Matching a wanted band gap within crystals of three elements

Which of 11 crystals of three elements has a band gap of 2.8 eV, within 0.2 eV? I worked through them one at a time with r2SCAN calculations in VASP. I started from the mean atomic mass, which is known for all candidates:

| candidate | structure | mean atomic mass (u) |
|---|---|---|
| Y3CF5 | P-62m | 41.5 |
| Al4GeO8 | C2/m | 23.7 |
| MoSn3S8 | R-3m | 59.0 |
| SiSn2C | Pmn2_1 | 69.4 |
| In2AsP | Ima2 | 83.9 |
| Zn3BN3 | P4/mmm | 35.6 |
| NbSiC2 | R3m | 36.3 |
| CsBiF6 | R-3 | 57.0 |
| CaCO3 | P321 | 20.0 |
| Mn3GaCo4 | P4/mmm | 58.8 |
| Li2GeS3 | Cmc2_1 | 30.4 |

Earlier results for crystals of three elements suggest that the band gap is mostly smaller when the mean atomic mass is higher. That guided my choice.

I started with NbSiC2, which gives 0.0 eV. To bring the value up, CaCO3 is chosen for its lower mean atomic mass (20.0 u). Result: 5.7 eV. Fitting a straight line to the last two results, the target should be at a mean atomic mass of roughly 28.3 u. The closest remaining candidate is Li2GeS3 (30.4 u), which gives 2.8 eV. So this is the crystal I was looking for.